The volume per atom of TaVSb2O10 (Amm2) is to be brought to 16.01 Å³, within 0.03 Å³. The required biaxial strain in the (010) plane is found by runs with PET-MAD-S 1.6, done in UPET. No settings other than 0, +0.75, +1.5 and +2.25 % can be used for the runs.

At +2.25 %, a first value of 16.43 Å³ is obtained. +0.75 % is chosen next. The reason is that the current value is too high and stretching a crystal usually gives it more volume. The run at +0.75 % gives 16.01 Å³. The target of 16.01 Å³ is therefore reached within the tolerance. The search stops here.